## A search among crystals of space group P4/mmm for a given Sommerfeld coefficient

We searched among 12 crystals of space group P4/mmm for one with a Sommerfeld coefficient of 1.903 mJ/(K²·mol of atoms), within 0.100 mJ/(K²·mol of atoms), calculating the Sommerfeld coefficient with PBEsol+DMFT in w2dynamics for one candidate at a time. All calculations were performed on structures that had previously been relaxed with r2SCAN. The DMFT results are for the paramagnetic state at 600 K. Earlier calculations provide the quasiparticle mass enhancement for each candidate, and these values are collected in the following table.

| candidate | mass enhancement |
|---|---|
| InAu2Pd | 1.01 |
| Ca2Co2O5 | 5.03 |
| In2Rh | 1.06 |
| NbAl3Mo4 | 1.13 |
| NiIrSi4 | 1.02 |
| RuPb2 | 1.20 |
| GaRh5P | 1.16 |
| GaNi5P | 1.33 |
| CrIr | 1.47 |
| AlCo5Si4 | 1.49 |
| NbAl5Ni4 | 1.15 |
| NbCu6Mo | 1.15 |

Earlier results for crystals of space group P4/mmm link a larger quasiparticle mass enhancement to a larger Sommerfeld coefficient in most cases, and this tendency served as a guide in choosing among them.

The initial calculation, for NbAl3Mo4, gives 1.502 mJ/(K²·mol of atoms). This is below the target, so we turned to a crystal with a larger quasiparticle mass enhancement, namely RuPb2 (1.20), which gives 4.107 mJ/(K²·mol of atoms). The value exceeds the target, and we therefore selected NbAl5Ni4, whose quasiparticle mass enhancement of 1.15 is smaller. Its calculation gives 0.958 mJ/(K²·mol of atoms). As the value lies below the target, the search continued with GaRh5P, which has a larger quasiparticle mass enhancement of 1.16 and gives 1.895 mJ/(K²·mol of atoms). This candidate is accordingly the crystal in question, which brought the search to an end.